For Zn2CdTe3 (I-4m2), the shear strain between [001] and [110] is adjusted until the minimum direct gap comes to 1.76 eV, within 0.01 eV. The minimum direct gap is calculated with HSEsol in the unnamed plane-wave code. Geometries were taken from a PBEsol relaxation done beforehand. Runs are available only at 0, +1.5, +3 and +4.5 %.

The first run, at 0 %, gives 1.91 eV. The starting setting was the most extreme one available. Its value exceeded the target. Settings on the far side do not exist, so the search moved the other way. With +3 %, the value is 1.82 eV. A straight line through the last two results meets the target near +5.0 %. The run at +4.5 % gives 1.76 eV. The target of 1.76 eV is reached within the tolerance. The search ends here after three runs.